Searching crystals that contain silicon for a given Debye temperature

Goal: find, among 10 crystals that contain silicon, a crystal with a Debye temperature of 504.34 K, within 6.00 K. We run PET-OMat-S in UPET 0.3.1 on one candidate at a time. From earlier calculations we already know the volume per atom for every candidate. The table lists them.

| candidate | volume per atom (Å³) |
|---|---|
| Zr2HfSi3N8 (P1) | 12.0 |
| ZnSiH6 (Imma) | 12.1 |
| Ti4Nb4Si5Ge3 (Pm) | 16.0 |
| FeSi2 (fluorite) | 13.1 |
| Zr3Co3SiGe2 (P-6) | 15.3 |
| HfMn3Fe3SiGe5 (P2) | 13.7 |
| TiTaSi2Ge2 (F222) | 15.4 |
| ZnSiS3 (R3c) | 17.3 |
| TiIrSi2 (Pmc2_1) | 14.4 |
| Ti2TaVSi4 (Pmm2) | 14.8 |

So to pick the next candidate, we lean on what earlier results show for crystals that contain silicon: those with a larger volume per atom mostly have a lower Debye temperature.

First up is ZnSiS3: 363.32 K. This is too low. A crystal with a smaller volume per atom is next. This is HfMn3Fe3SiGe5, with a volume per atom of 13.7 Å³. It gives 440.90 K. Since the result is below the target, we pick Zr2HfSi3N8 with its smaller volume per atom of 12.0 Å³. That gives 532.36 K. A linear estimate from the last two runs points to a volume per atom of around 12.5 Å³. So next is ZnSiH6, at 12.1 Å³, and the result is 445.86 K. So here's where we ended up after four runs. Going by the results and the rule we searched with, the crystal we want should have a volume per atom between 12.0 Å³ and 12.1 Å³. None of the candidates we haven't tried falls in that window, though. The closest we got was Zr2HfSi3N8, at 532.36 K.